A target ionisation energy among films with (11-20) faces

The candidates are 8 films with (11-20) faces. The goal is an ionisation energy of 5.71 eV, within 0.07 eV. Each candidate is calculated separately with HSE06 in the unnamed plane-wave code. The calculations start from structures that had already been relaxed with LDA. Earlier calculations provide the starting data. The table lists the band gap for each candidate.

| candidate | crystal structure | film | band gap (eV) |
|---|---|---|---|
| GaSb(11-20) | – | 8 Å, Sb at the surface | 1.45 |
| In2S3(11-20) | R-3 | 6.5 Å | 2.75 |
| ScInO3(11-20) | R-3 | 10.7 Å | 3.91 |
| Ga2SbP(11-20) | – | 8 Å, P at the surface | 1.93 |
| MgSnN2(11-20) | R3m | 10.1 Å | 1.19 |
| Si2Ge3Sn(11-20) | P3m1 | 6.0 Å, H-capped | 2.08 |
| Zn2AsBr(11-20) | R3m | 8.1 Å | 2.11 |
| Ga2SbAs(11-20) | – | 8 Å, As at the surface | 1.76 |

In earlier results for films with (11-20) faces, the band gap and the ionisation energy mostly rise together. Candidates with a larger band gap are therefore expected to have a higher ionisation energy. This guides the choice.

The first candidate is ScInO3(11-20). Its ionisation energy comes out as 7.50 eV.

Since the value is too high, the next crystal needs a smaller band gap. Si2Ge3Sn(11-20) has a band gap of 2.08 eV. Its calculated value is 5.05 eV.

The last two results define a straight line in band gap. This line meets the target near 2.57 eV. In2S3(11-20) is nearest to that, at 2.75 eV, and gives 6.97 eV.

A linear estimate from the last two results points to a band gap of about 2.31 eV. The closest remaining candidate is Zn2AsBr(11-20), with 2.11 eV. Its result is 5.70 eV.

This is the crystal the search was looking for. It was found after four runs.